This search looks through 13 crystals that contain arsenic for a band gap of 0.24 eV, within 0.06 eV. I ran revPBE calculations in GPAW for one candidate after another. All structures used here had first been relaxed with PBEsol. I list the candidates with their mean atomic mass, which was available before the search.

| candidate | mean atomic mass (u) |
|---|---|
| In6Sb2AsP3 (Pm) | 92 |
| Al3AsP2 (P3m1) | 36 |
| Mg3AsP (Cmme) | 36 |
| AlGa2Sb2As (P3m1) | 81 |
| Ta2As3P (Cm) | 103 |
| AlGa2AsP2 (P3m1) | 51 |
| Fe2As (P4/nmm) | 62 |
| KZnAs (P6_3/mmc) | 60 |
| Ga2In4Sb3As3 (Amm2) | 99 |
| MnRuAs (P-62m) | 77 |
| Ga10SbAs2P7 (Pm) | 59 |
| In4Sb2AsP (Pm) | 101 |
| FeAsS (P2_1/c) | 54 |

I guide the choice by a trend seen in earlier results for crystals that contain arsenic: those with a higher mean atomic mass mostly have a smaller band gap.

Starting candidate: AlGa2AsP2, result 1.58 eV. Since the value exceeds the target, I took Ta2As3P, whose mean atomic mass is higher at 103 u. The result was 0.00 eV. The two latest results, joined by a straight line, point to a mean atomic mass of roughly 95 u. I chose In6Sb2AsP3, whose mean atomic mass of 92 u is closest, and got 0.00 eV. To bring the value up, I picked AlGa2Sb2As, with a lower mean atomic mass (81 u), and got 0.31 eV. The search closes without a match. Judging by the guiding rule and what I have computed so far, the mean atomic mass of the wanted crystal should be between 81 u and 92 u. Among the candidates I have not yet tried, none lies in this window. The nearest value I obtained was AlGa2Sb2As's, at 0.31 eV.